## Adjusting the share of In replaced by B until InP (zinc blende) has the required shear modulus

The question is which share of In replaced by B gives InP (zinc blende) a shear modulus of 39.0 GPa, to within 3.0 GPa. I answered it with PET-OMAD-S calculations in UPET. Runs are only available at 0, 25, 50, 75 and 100 %.

Starting at 0 %: 31.6 GPa.
Since the starting run used an extreme setting and fell short, everything left lies on one side of it. 25 % is next and gives 39.5 GPa.
That is within the tolerance, so the search stops here.
An interpolation between the runs puts exactly 39.0 GPa at about 23.4 %.